For MgZn2TeSe2 (Cmc2_1), a mean nearest-neighbour distance of 2.52 Å is targeted, with a tolerance of 0.01 Å. The share of Zn replaced by Cd is varied, and each setting is calculated with PBEsol in VASP 6.6.1. Only the settings 0, 25, 50, 75 and 100 % are accessible in the calculations.

The first run, at 50 %, gives 2.55 Å. Since the value is too high and one run gives no direction, the next run is at 100 %. It yields 2.64 Å. Following a straight line through the two latest results, the target should lie near 33 %. The run is made at 25 % and yields 2.52 Å. This value is within the tolerance. The search ends after three runs.